Among 14 crystals of space group Imm2, one with a transverse speed of sound of 1.723 km/s is sought. The tolerance is 0.100 km/s. Calculations run one by one with UPET and PET-OMat-S. Earlier calculations provide the mean nearest-neighbour distance for all candidates. The table gives them.

| candidate | mean nearest-neighbour distance (Å) |
|---|---|
| TaCrN2 | 2.122 |
| Al4GaAs5 | 2.483 |
| NiPdRuSi6 | 2.386 |
| W7MoN8 | 2.174 |
| ZrWN2 | 2.209 |
| NbVO4 | 1.912 |
| Nb3CrN4 | 2.165 |
| LaNdAl2Si2 | 2.711 |
| NiPtW | 2.656 |
| ZrHf2V | 2.802 |
| In3SbP2 | 2.627 |
| Zn2HgTe3 | 2.708 |
| Mg4CdSe4S | 2.572 |
| SrEuSi3Ge | 2.623 |

Among crystals of space group Imm2, a larger mean nearest-neighbour distance mostly goes with a lower transverse speed of sound. This rule comes from earlier results. It is used to pick the next candidate. Candidate one is NbVO4. The calculated value is 2.731 km/s. The value is too high. The search moves to a larger mean nearest-neighbour distance. For W7MoN8, with 2.174 Å, the result is 3.654 km/s. The result for W7MoN8 moved away from the target. This runs against the rule of thumb. So the mean nearest-neighbour distance is not all that counts. The search goes on. Being above the target, this result points to a crystal with a larger mean nearest-neighbour distance. Zn2HgTe3, whose mean nearest-neighbour distance is 2.708 Å, gives 1.731 km/s. This crystal meets the target of 1.723 km/s. The search ends here.